We search 8 crystals that contain beryllium for one with a minimum direct gap of 1.97 eV to within 0.40 eV, running G0W0@PBE calculations in VASP 6.6.1 one candidate at a time. The crystal structures were relaxed beforehand with PBEsol. Below, each candidate is listed with its mean atomic mass, which we already know.

| candidate | structure | mean atomic mass (u) |
|---|---|---|
| BeSO4 | I-4 | 17.5 |
| BeF2 | P6_222 | 15.7 |
| Be2C | antifluorite | 10.0 |
| BeF2 | rutile | 15.7 |
| BeGeP2 | I-42d | 35.9 |
| ZnBe3O4 | I-42m | 19.6 |
| BeCdNCl | P3m1 | 42.7 |
| CaBe2Sb2 | P-3m1 | 60.3 |

We let earlier results for crystals that contain beryllium guide the choice. In those, the ones with a higher mean atomic mass mostly have a smaller minimum direct gap.

The search begins with BeF2 (rutile), which gives 13.24 eV. Too high. We move to CaBe2Sb2, whose mean atomic mass is higher at 60.3 u, and get 1.92 eV. That meets the target of 1.97 eV, and this crystal is the one we were after.